### Crystals that contain magnesium: search for a set bulk modulus

The target was a bulk modulus of 94.75 GPa, within 3.00 GPa, among 15 crystals that contain magnesium. Each candidate was calculated separately with MACE-MPA-0 in MACE.

The formation energy of each candidate was known from earlier calculations and is listed in the table below.

```
candidate,structure,formation energy (eV/atom)
LaMg2Al3,P6/mmm,-0.20
Mg3ZnHg2O6,C2,-1.73
Mg3Hg3Se4S2,Cm,-0.74
BaCaMg2O4,P4/mmm,-2.52
Mg2Pd,P6_222,-0.52
LaMg2Ge2,P-3m1,-0.51
Y4MgP4O,P-43m,-1.43
MgHgTe2,P6_3mc,-0.54
Mg4ZnHg3Te6Se2,Cm,-0.61
Mg6Te5Se,P31m,-0.96
Mg5ZnSe6,P4/mmm,-1.11
Mg3ZnGe2O8,R-3m,-2.28
Mg2ZnCdSe4,R-3m,-0.82
La2MgHfO6,R3,-3.51
MgZnCd2O4,Cmc2_1,-1.65
```

The choice of candidates followed earlier results for crystals that contain magnesium, in which a higher formation energy mostly came with a lower bulk modulus. The first candidate, Mg3ZnGe2O8, gave a bulk modulus of 157.78 GPa. This was too high, so a crystal with a higher formation energy came next: MgHgTe2, with -0.54 eV/atom. It gave 34.17 GPa. Following a straight line through the two latest results, the target lay at a formation energy of about -1.39 eV/atom. Y4MgP4O, at -1.43 eV/atom, was the nearest of those left and gave 72.51 GPa. A linear estimate through the last two results suggested a formation energy near -1.95 eV/atom. The nearest remaining candidate, Mg3ZnHg2O6 at -1.73 eV/atom, yielded 95.73 GPa. This crystal met the tolerance, and the search stopped after four runs.